Selection by maximum zone-centre phonon frequency without LO shift from crystals of space group I4/mmm

The search covers 12 crystals of space group I4/mmm. Maximum zone-centre phonon frequency without LO shift is calculated successively with SevenNet-0 in SevenNet until a value within 30.00 cm⁻¹ of 226.22 cm⁻¹ is found.

Each candidate is listed with its known mean atomic mass.

```
candidate,mean atomic mass (u)
Hf2Si3N5,51.1
MgPd2Pt5,151.6
Lu2MgO4,62.6
VSi2,35.7
Zr2Pb3S7,85.7
Y2CuS4,52.8
Zr2Pb3Se7,113.1
ScNi2Si2,43.7
NbSi2,49.7
Sr2ZrO4,47.2
TaSi2,79.0
SrVBi2,139.1
```

Earlier results for crystals of space group I4/mmm show that those with a higher mean atomic mass mostly have a lower maximum zone-centre phonon frequency without LO shift. This guides the choice of candidates.

Lu2MgO4 is calculated first. Result: 870.42 cm⁻¹.

Above target. A candidate with a higher mean atomic mass is taken: MgPd2Pt5, mean atomic mass = 151.6 u, giving 228.97 cm⁻¹.

The crystal sought has been found, after two runs.